Setting the pressure so that WS2 (R3m) has the required density

The density of WS2 (R3m) is to be brought to 8.118 g/cm³, within 0.010 g/cm³, by choosing the pressure. Each run is a PBE+D3(BJ) calculation in VASP. Only 0, 0.5, 1 and 1.5 GPa may be used as settings for the runs.

Run 1 at 0 GPa: 7.904 g/cm³. So far the result is too low, and pressure raises the density. This points to 0.5 GPa, where we obtain 7.980 g/cm³.

Linearly, the target would lie at about 1.41 GPa. The closest setting available is 1.5 GPa. It gives 8.115 g/cm³. That is close enough to the target, so we stop here.

For reference, all of the runs are set out below in the order in which they were made.

```
pressure (GPa),density (g/cm³)
0,7.904
0.5,7.980
1.5,8.115
```